Looking among films with (11-20) faces for one with a given surface energy

Here 13 films with (11-20) faces are screened for a surface energy of 0.421 J/m², with a tolerance of 0.060 J/m², by calculating one candidate after the other with PET-OMat-S in UPET.

The candidates and their mean nearest-neighbour distances, as obtained in earlier calculations, are as follows:

\begin{tabular}{lrrr}
\hline
candidate & crystal structure & film & mean nearest-neighbour distance (Å) \\
\hline
V2C(11-20) & CdI2 type & 5.7 Å & 1.97 \\
AlIn2As3(11-20) & P3m1 & 4.2 Å & 2.53 \\
LiCrSeS(11-20) & R3m & 7.2 Å & 2.36 \\
ScGaInN3(11-20) & P3m1 & 6.3 Å & 2.04 \\
Cd5Te4S(11-20) & R3m & 9.0 Å & 2.73 \\
Al2AsP(11-20) & R3m & 13.9 Å & 2.39 \\
ZnCdHgSe3(11-20) & P3m1 & 4.3 Å & 2.51 \\
CrAgSe2(11-20) & R3m & 3.8 Å & 2.47 \\
TaCuO3(11-20) & R-3c & 10.3 Å & 1.91 \\
Ni2AsI(11-20) & P-6m2 & 5.6 Å & 2.39 \\
Co2NiMo2Si4(11-20) & P3m1 & 3.7 Å & 2.28 \\
Cd3SeS2(11-20) & P3m1 & 8.5 Å & 2.53 \\
AlInAsP(11-20) & R3m & 8.2 Å & 2.45 \\
\hline
\end{tabular}

In earlier results for films with (11-20) faces, those with a larger mean nearest-neighbour distance have mostly had a lower surface energy, and this guides the choice here. Starting with V2C(11-20), the calculation gives 3.363 J/m². The result is too high, so a crystal whose mean nearest-neighbour distance is larger comes next. That is Cd5Te4S(11-20) (2.73 Å), which gives 0.166 J/m². As the result lies below the target, the search continues with AlIn2As3(11-20), where the mean nearest-neighbour distance is smaller at 2.53 Å, and obtains 0.408 J/m². This is the crystal we were looking for, so the search stops here.